The aim was to find the biaxial strain in the (001) plane at which the volume per atom of ZrTi3Si3Ge (Pm) reached 15.6 Å³, within 0.1 Å³. This was determined by calculations with PET-OMat-S in UPET 0.3.1. Runs were possible only at the following settings: -2.25, -1.5, -0.75 and 0 %.

The first run, at 0 %, gave 16.0 Å³. The current value was too high, and because stretching a crystal usually gives it more volume, the search turned to the side this implied. At -1.5 % the result was 15.8 Å³.

Since the last step had not gone far enough, the next run was made beyond it, at -2.25 %, yielding 15.6 Å³. As this was within the tolerance, the search stopped at that point.